The task is to find the share of Sb replaced by Bi that brings the longitudinal speed of sound of Li3Sb (Fm-3m) to 4.5 km/s, within 0.1 km/s. Each run is a PBEsol calculation in VASP. Only the settings 0, 33.3, 66.7 and 100 % are open to us.

The first run, at 33.3 %, gives 4.1 km/s.
We are below the target. To learn the direction, a second run is needed. At 100 % it gives 3.4 km/s.
The last step went the wrong way. So the next run is at 0 %, on the other side. It gives 4.5 km/s.
With 4.5 km/s at 0 %, the target of 4.5 km/s is met. The search ends after three runs.